Search over 16 crystals that contain aluminium. Target formation energy: -2.9367 eV/atom within 0.0300 eV/atom. Each candidate is a separate PBE+D4 calculation in CP2K 2026.2.

For each candidate, the mean nearest-neighbour distance is already known from earlier calculations. The values are:

\begin{tabular}{lrr}
\hline
candidate & structure & mean nearest-neighbour distance (Å) \\
\hline
Al2AsP & P-4m2 & 2.394 \\
Al3AsP2 & Imm2 & 2.376 \\
Al2SbP & Pmn2\_1 & 2.432 \\
Al2SiO5 & Pnma & 1.684 \\
AlGa2In3Sb6 & P31m & 2.715 \\
Al3Ga3AsN5 & Cm & 1.952 \\
AlIn2Sb2N & P3m1 & 2.387 \\
Al4GaSb5 & Imm2 & 2.663 \\
AlIn2Sb2P & P3m1 & 2.596 \\
Al2AsP & R3m & 2.386 \\
Al4TeSe2S & P3m1 & 2.474 \\
Al2GaAs3 & Imm2 & 2.458 \\
Al4BiSb3 & P-4m2 & 2.685 \\
AlGaSbAs & R3m & 2.515 \\
Al2GaSb2As & P3m1 & 2.561 \\
AlInSbAs & Pmm2 & 2.588 \\
\hline
\end{tabular}

Among crystals that contain aluminium, a larger mean nearest-neighbour distance mostly goes with a higher formation energy. This is known from earlier results. The search uses it to pick candidates.

Candidate 1 is Al3AsP2. The calculated formation energy is -0.5501 eV/atom. That is too high. Next comes a crystal with a smaller mean nearest-neighbour distance: Al2SiO5, at 1.684 Å. It gives -2.9511 eV/atom. The target was -2.9367 eV/atom. This crystal meets it. No further candidates are needed.